The question addressed here is which biaxial strain in its plane brings the electron affinity of SnS2 (single layer) to 5.30 eV, to within 0.01 eV, and it is answered by a series of r2SCAN calculations with VASP 6.6.1. Only the settings 0, +1.5, +3 and +4.5 % are admissible in the runs, which means that the search proceeds over these values alone.

Starting at 0 %, we obtain 5.15 eV. With the first run placed at the outermost setting and its result below the target, every remaining candidate lies on one side. The next step is +3 %, and it gives 5.30 eV. With this value inside the tolerance, the search is complete after two runs.